This search runs through 8 crystals of space group Fd-3m one at a time, calculating the Grüneisen parameter with r2SCAN in VASP, until one gives 0.859 within 0.040.

Known values of the bulk modulus, from previous calculations, for all candidates:

| candidate | bulk modulus (GPa) |
|---|---|
| HfS2 | 49.41 |
| NbW | 245.82 |
| ZrS2 | 44.45 |
| TaW | 259.51 |
| Nb | 178.03 |
| SnS2 | 45.51 |
| VW | 257.81 |
| TiS2 | 53.66 |

Among crystals of space group Fd-3m, a higher bulk modulus has mostly gone with a larger Grüneisen parameter in earlier results. The search uses this as a guide. The calculation for NbW comes first and yields 1.706. Above target, so the next candidate is ZrS2, with a lower bulk modulus of 44.45 GPa. It gives 0.845. This crystal is the one sought, and the search stops after two runs.